### Finding the pressure that gives AlGaIn2O6 (R3) a chosen volume per atom

The task: find the pressure at which AlGaIn2O6 (R3) has a volume per atom of 10.29 Å³, to within 0.03 Å³. We compute with MACE-MPA-0 in MACE 0.3.16. Only 0, 3, 6, 9 and 12 GPa are available as settings for the runs.

A first run at 3 GPa returns 10.80 Å³. We know that pressure lowers the volume per atom. With the current value too high, this points to 9 GPa, which yields 10.46 Å³. A straight line through the last two runs reaches the target at about 12.0 GPa. The nearest available setting, 12 GPa, gives 10.30 Å³. We accept this result, since it falls within the tolerance around the target 10.29 Å³. The search ends after three runs.

Below, the runs appear in the order in which we perform them.

```
pressure (GPa)  volume per atom (Å³)
3                              10.80
9                              10.46
12                             10.30
```